### Search among crystals of two elements for a given minimum direct gap

Of 9 crystals of two elements, one is sought whose minimum direct gap comes to 1.24 eV, within 0.10 eV. Each candidate is calculated in turn with PBEsol+D3(BJ) in PySCF. All structures come from an earlier relaxation with PBEsol. The mean atomic mass of the candidates, known in advance, is listed below.

```
candidate	structure	mean atomic mass (u)
InP	zinc blende	72.9
Rb2S	antifluorite	67.7
ZnO	zinc blende	40.7
GaP	zinc blende	50.3
SrH2	Pnma	29.9
ZnSe	wurtzite	72.2
CO2	P4_32_12	14.7
ZnO	wurtzite	40.7
LiH	rock salt	4.0
```

Among crystals of two elements, a higher mean atomic mass has mostly gone with a smaller minimum direct gap in earlier results, and the search uses this as a guide. Starting with GaP, the result is 1.75 eV. To lower the result, a crystal with a higher mean atomic mass is taken: Rb2S (67.7 u). Its result is 2.43 eV. For Rb2S, the result moved the wrong way. The mean atomic mass is therefore not the only guide. To lower the result, a crystal with a higher mean atomic mass is taken: InP (72.9 u). Its result is 0.56 eV. Drawing a straight line through the last two results gives a mean atomic mass of about 71.0 u. ZnSe, with 72.2 u, lies nearest and yields 1.22 eV. This is the crystal that was looked for, and the search stops here.